Which of 12 crystals of space group R3m that contain sulfur has a band gap of 0.45 eV, within 0.02 eV? Band gap is calculated for one candidate at a time with LDA in VASP.

The formation energy of each candidate is known from earlier calculations:

| candidate | formation energy (eV/atom) |
|---|---|
| Al4TeSe2S | −0.62 |
| MgPbS2 | −0.88 |
| Hg5Te4S | −0.14 |
| PdPtS2 | −0.34 |
| MgZn4PbS6 | −0.86 |
| ReSeS | −0.30 |
| ZnPbS2 | −0.55 |
| NbSeS | −1.06 |
| In4TeSe2S | −0.43 |
| Ga4TeSe2S | −0.49 |
| In2SiS | −0.11 |
| AlCuSeS | −0.71 |

Trend used for selection, valid for crystals of space group R3m that contain sulfur: a higher formation energy usually goes with a smaller band gap, according to earlier results. Candidate 1: MgPbS2, result 1.05 eV. This is too high, so a crystal with a higher formation energy is next: PdPtS2, with −0.34 eV/atom. It gives 0.00 eV. Fitting a straight line to the last two points gives a formation energy of about −0.57 eV/atom. ZnPbS2, at −0.55 eV/atom, is the nearest match left. It yields 0.45 eV. This crystal is the one that was looked for.